### Finding the strain along [001] under uniaxial stress that gives Mg2SiO4 (spinel) the wanted band gap

For Mg2SiO4 (spinel), I'm looking for the strain along [001] under uniaxial stress that gives a band gap of 4.98 eV ± 0.01 eV, using PBEsol in VASP 6.6.1. For this check, the available settings are -1, 0, +1 and +2 %, so the answer has to come from one of those.

The first calculation, at +2 %, gives 4.79 eV. The value from the first run is too low, and that run used the end setting of the range. So the only settings worth trying are on the opposite side. With +1 % the result is 4.86 eV. A straight line through the last two runs reaches the target at about −0.7 %. The nearest available setting is −1 %, which gives 4.97 eV. That is within the tolerance, so the search stops here.